The transverse strain of Fe3Co (Cmmm) is to be brought to −0.362 %, within 0.080 %, by choosing the strain along [010] under uniaxial stress. The calculations use VASP with PBE. Calculations can be done at -3, -1.5, +1.5 and +3 % and at no other setting.

At +3 %, the first run gives −0.708 %.

It is known that a crystal that is stretched in one direction usually shrinks across it. With the current value too low, the search continues at +1.5 %, which yields −0.374 %.

This agrees with −0.362 % to within the tolerance, and the search is complete.